**Screening of crystals of three elements by effective hole mass**

Target: effective hole mass of 0.33 mₑ, within 0.04 mₑ, among 13 crystals of three elements. Method GLLB-SC, program GPAW 26.7.0, one candidate per run. The calculations used structures previously relaxed with PBEsol. The table below lists the minimum direct gap for each candidate, as obtained in earlier calculations.

| candidate | minimum direct gap (eV) |
|---|---|
| AlBP2 (P3m1) | 1.710 |
| Al5GaSb6 (P3m1) | 1.026 |
| ZnHgS2 (P3m1) | 1.353 |
| NaCoO2 (R-3m) | 2.585 |
| InAlSb2 (I-42d) | 1.299 |
| HfSnN2 (Ima2) | 2.723 |
| Li9P2N (R-3m) | 2.938 |
| ZnSnP2 (I-42d) | 1.675 |
| Mg5Te4Se (I-4) | 4.490 |
| PbTiO3 (Amm2) | 3.680 |
| HfSi2C3 (P6_3mc) | 2.046 |
| In3BP4 (P-43m) | 1.544 |
| CaMg2Sb2 (P-3m1) | 2.447 |

Previous results show that, for crystals of three elements, the minimum direct gaps and effective hole masses mostly rise together: a larger minimum direct gap goes with a larger effective hole mass. The choice was made accordingly.

First run, InAlSb2: effective hole mass 0.14 mₑ.

The value falls short of the target. A larger minimum direct gap is chosen, that of In3BP4 (1.544 eV), giving 0.51 mₑ.

Linear estimate: minimum direct gap about 1.425 eV. The closest remaining candidate is ZnHgS2, at 1.353 eV. Result: 0.34 mₑ.

This matches the target within the tolerance, and the search ends with this crystal.